For CO2 (rutile), the lattice parameter a should reach 3.934 Å, within 0.030 Å. The pressure needed is found with rev-vdW-DF2 in Quantum ESPRESSO 7.5. The choice is limited to 0, 2, 4 and 8 GPa, since runs are possible only there.

Starting at 0 GPa, the value is 4.297 Å. The value so far is too high. Since pressure usually shortens the lattice parameters, the next setting is 4 GPa, which gives 3.925 Å. That lies close enough to the target of 3.934 Å, and the search stops here.